Among 13 crystals of space group P6_3/mmc, which one reaches a mean nearest-neighbour distance of 2.618 Å within 0.050 Å? r2SCAN calculations in the unnamed plane-wave code test one candidate at a time. For each candidate, the mean atomic mass is already available:

```
candidate,mean atomic mass (u)
ZrAs,83.1
In3Au,135.4
Nb4VSe8,81.1
Zn4GaInO7,42.9
NbIr3,167.4
Ni,58.7
Ti2GeC,45.1
NaLiO2,15.5
HfPd3,124.4
Mn3Pt,90.0
Hf4SiC3,97.3
Na3Sb,47.7
CaPb2,151.5
```

For crystals of space group P6_3/mmc, earlier results link a higher mean atomic mass to a larger mean nearest-neighbour distance in most cases. The choice of the next candidate follows this trend. First comes Na3Sb. Its mean nearest-neighbour distance is 3.117 Å. Since the value lies above the target, NaLiO2 is chosen next for its lower mean atomic mass of 15.5 u. It yields 1.913 Å. By a linear estimate, the target lies at a mean atomic mass of about 34.4 u. The next candidate is Zn4GaInO7, nearest at 42.9 u, with a result of 1.970 Å. The value is too low. With a higher mean atomic mass of 45.1 u, Ti2GeC is next and gives 2.275 Å. After four runs, no crystal has been found. The results and the guiding rule place the mean atomic mass of the wanted crystal between 45.1 u and 47.7 u. None of the remaining candidates has a mean atomic mass in this interval. The nearest value, 2.275 Å, belongs to Ti2GeC.